Which of 12 crystals that contain niobium has a maximum zone-centre phonon frequency without LO shift of 231.04 cm⁻¹, within 30.00 cm⁻¹, is determined with MACE-MPA-0 in MACE 0.3.16, the maximum zone-centre phonon frequency without LO shift being calculated for one candidate at a time.

For each candidate, the mean nearest-neighbour distance from earlier calculations is shown in the table.

| candidate | structure | mean nearest-neighbour distance (Å) |
|---|---|---|
| LiNbO3 | R-3 | 1.97 |
| SrNbCrGeO6 | F-43m | 2.16 |
| HfTiNb2N4 | Pmm2 | 2.19 |
| Nb6InSi | Pm-3 | 2.63 |
| Nb3Co3Ru5Mo | Pmm2 | 2.66 |
| Ti3NbSi2Ge2 | Pmmm | 2.61 |
| NbSi4C5 | Imm2 | 1.92 |
| TaNbN2 | P4/mmm | 2.22 |
| Nb2V2MoC5 | R-3m | 2.15 |
| Lu2TaNbO8 | P2 | 1.98 |
| Li2NbSbO6 | Amm2 | 1.93 |
| Ta2Nb3P5 | Immm | 2.44 |

Earlier results for crystals that contain niobium show that a larger mean nearest-neighbour distance mostly goes with a lower maximum zone-centre phonon frequency without LO shift. This is used to guide the choice. Ta2Nb3P5 is calculated first and yields 406.20 cm⁻¹. Since the target has been exceeded, Nb6InSi is chosen for its larger mean nearest-neighbour distance of 2.63 Å, and it gives 210.52 cm⁻¹. This crystal matches the target of 231.04 cm⁻¹, and the search is stopped.